At which pressure does the minimum direct gap of LiI (rock salt) reach 4.29 eV, within 0.02 eV? We answer this with PW91 calculations in Elk. Structure relaxation was done earlier, with r2SCAN. Only the settings 0, 1, 2 and 3 GPa are available for runs.

The search begins at 2 GPa, with a result of 4.63 eV. The value is too high. With a single point the direction is unclear, so we try 1 GPa, which gives 4.47 eV. A straight line through the two latest runs hits the target near -0.1 GPa, so the next run is at 0 GPa. It gives 4.30 eV. This matches the target of 4.29 eV within tolerance. The search stops after three runs.